The band gap of ScAgSe2 (P-3m1) is to be brought to 1.42 eV, with a tolerance of 0.01 eV, by varying the pressure. All values are obtained from GLLB-SC calculations in GPAW 26.7.0. The calculations were performed on structures previously relaxed with PBEsol. Only a limited set of settings is available for the calculations, namely 0, 1, 2 and 3 GPa.

A starting value of 1.29 eV is obtained at 3 GPa. The first run was made at the extreme setting, and the value obtained is too low. Only settings on one side remain, so 1 GPa is taken next. It gives 1.42 eV. The target of 1.42 eV is thus met within the tolerance, and the search is complete after two runs.